**Finding the strain along [110] under uniaxial stress that sets the density of ZrAg (P4/nmm)**

Which strain along [110] under uniaxial stress gives ZrAg (P4/nmm) a density of 8.181 g/cm³, within 0.007 g/cm³? Runs with r2SCAN in the unnamed plane-wave code are used to find it. Runs are available only at 0, +1.2, +2.4 and +3.6 %.

Run one is at 0 % and gives 8.264 g/cm³. So far the result is too high. Because stretching a crystal usually lowers its density, the search moved to +1.2 %. That run gave 8.223 g/cm³. A linear estimate from the last two runs puts the target near +2.4 %. The closest setting is +2.4 %, which gives 8.180 g/cm³. This is within the tolerance of the target, so the search stops.